Searching crystals of space group P4/mmm for a chosen formation energy

Here the target is a formation energy of -2.617 eV/atom, within 0.100 eV/atom. There are 11 crystals of space group P4/mmm to choose from. We work through them one at a time with PBE in VASP.

Each candidate's mean nearest-neighbour distance is already known from earlier work. Here they are.

| candidate | mean nearest-neighbour distance (Å) |
|---|---|
| FeSn2 | 2.7523 |
| Ti4Co5Pt | 2.5020 |
| Sr2ScTaO6 | 2.1500 |
| Ga2Ag | 2.6328 |
| Cu3Pd | 2.6257 |
| LuYAl2O6 | 1.9963 |
| Ba2VMoO6 | 2.1722 |
| Mn2CoNi | 2.4984 |
| FeGe2 | 2.4924 |
| FeSi2 | 2.3489 |
| Zn2Co6BN | 2.0106 |

Earlier work on crystals of space group P4/mmm helps here. In those crystals, the formation energy mostly rises as the mean nearest-neighbour distance rises. So we pick candidates accordingly.

FeGe2 comes first. Its formation energy is -0.034 eV/atom. This is above the target. Next comes LuYAl2O6, whose mean nearest-neighbour distance is smaller: 1.9963 Å. It gives -3.172 eV/atom. The last two results, joined by a straight line, point to a mean nearest-neighbour distance of roughly 2.0840 Å. Next: Sr2ScTaO6 (2.1500 Å), result -3.147 eV/atom. Too low. The next candidate should have a larger mean nearest-neighbour distance. We take Ba2VMoO6 (2.1722 Å), which gives -2.573 eV/atom. That matches -2.617 eV/atom. The search ends after four runs.